### Searching crystals that contain cadmium for the desired volume per atom

Which of 10 crystals that contain cadmium has a volume per atom of 27.16 Å³, within 0.50 Å³? The candidates were calculated one at a time with PBE in VASP to answer this. For every candidate, the table below gives the mean atomic mass, which was known beforehand.

\begin{tabular}{lrr}
\hline
candidate & structure & mean atomic mass (u) \\
\hline
Cd2O3 & R-3c & 54.56 \\
ZnCdSe2 & P6/mmm & 83.93 \\
Cd2HgTe3 & I-4m2 & 134.70 \\
CdSe4 & I4/m & 85.66 \\
CdCuI3 & cubic perovskite & 111.33 \\
Mg2CdS3 & Cmc2\_1 & 42.87 \\
CdTe6 & I4/mmm & 125.43 \\
MgCd2SeS2 & P4/mmm & 65.37 \\
Cd2Se3 & P6/mmm & 92.35 \\
CdHg3S4 & I-42m & 105.30 \\
\hline
\end{tabular}

The choice of candidates was guided by a trend seen earlier for crystals that contain cadmium: where the mean atomic mass is higher, the volume per atom is mostly larger as well.

The search begins with Cd2HgTe3, which gives a volume per atom of 36.42 Å³.

Being too high, the result leads to CdHg3S4, a candidate with a lower mean atomic mass of 105.30 u. Its calculation gives 26.84 Å³.

The value is close enough to 27.16 Å³ to identify this crystal as the one sought, after two runs.